## Searching among films with (010) faces for a given ionisation energy

Among 14 films with (010) faces, the aim was to find one with an ionisation energy of 4.554 eV, within 0.080 eV. Each candidate was calculated separately with vdW-DF-cx in SIESTA 5.4.2. For the geometry, structures that had previously been relaxed with PBEsol were used. Earlier calculations had given the band gap for each candidate, as shown in the following table.

| candidate | crystal structure | film | band gap (eV) |
|---|---|---|---|
| ZrS2(010) | P2_1/c | 12.7 Å | 0.71 |
| ZnGeN2(010) | Pna2_1 | 16.0 Å | 1.75 |
| MgZn3O4(010) | Cm | 8.1 Å | 1.88 |
| Sc2S3(010) | C2/m | 21.9 Å | 0.99 |
| Ga4SbAs3(010) | Cm | 10.2 Å | 1.11 |
| CsGaSe3(010) | P2_1/c | 12.8 Å | 1.97 |
| MgZnO2(010) | C2/m | 6.0 Å | 1.15 |
| Sc2AlN3(010) | C2/c | 13.9 Å | 0.41 |
| Cs2RbKS6(010) | Cm | 11.4 Å | 1.52 |
| NbNO(010) | P2_1/c | 10.0 Å | 0.93 |
| ScInN2(010) | C2/m | 6.5 Å | 0.34 |
| LiLa2TaO6(010) | P2_1/c | 11.5 Å | 3.51 |
| Mg2Be4P3N(010) | Cm | 7.0 Å | 1.45 |
| HfTiO4(010) | P2_12_12 | 5.1 Å | 2.99 |

The choice was guided by earlier results for films with (010) faces, in which a larger band gap was mostly found together with a higher ionisation energy.

The first candidate was MgZn3O4(010), with a calculated ionisation energy of 5.889 eV. The value was too high. The next candidate therefore had a smaller band gap: Sc2AlN3(010), with 0.41 eV, which gave 3.843 eV. A straight line through the last two results put the target at a band gap of about 0.92 eV. Of the remaining candidates, NbNO(010) came closest, with 0.93 eV, and it gave 3.049 eV. Against the rule of thumb, NbNO(010) took the result further from the target. The band gap was clearly not the only thing that counted, and the search went on. To bring the value up, a candidate with a larger band gap was needed. The choice was ZnGeN2(010), at 1.75 eV, and its result was 5.920 eV. A linear estimate from the last two results placed the target at a band gap of about 1.36 eV. The nearest candidate left was Mg2Be4P3N(010) (1.45 eV), which gave 4.786 eV. Because the result was too high, the search turned to a smaller band gap. MgZnO2(010), with a band gap of 1.15 eV, gave 4.605 eV. This was the crystal that was being looked for, so the search ended.